**Search over biaxial strain in its plane for a target film height in Hf2TeSeS2 (single layer)**

Below, the biaxial strain in its plane is varied for Hf2TeSeS2 (single layer) until its film height lies within 0.01 Å of 3.24 Å. The calculations were done in GPAW 26.7.0 with PBEsol. Keep in mind that runs exist for -2.4, -1.2, 0, +1.2 and +2.4 % only.

At 0 %, the first run gives 3.28 Å. This value is too high. With only one run we cannot tell in which direction to move, so we try −1.2 % next and get 3.33 Å. Drawing a straight line through the last two results, we expect the target at about +1.0 %. The run at +1.2 %, the nearest setting we can use, gives 3.24 Å. Since this is within the tolerance, the search is complete.

The table below lists every run described above, in the order in which it was made.

```
strain (%)	height (Å)
0	3.28
-1.2	3.33
1.2	3.24
```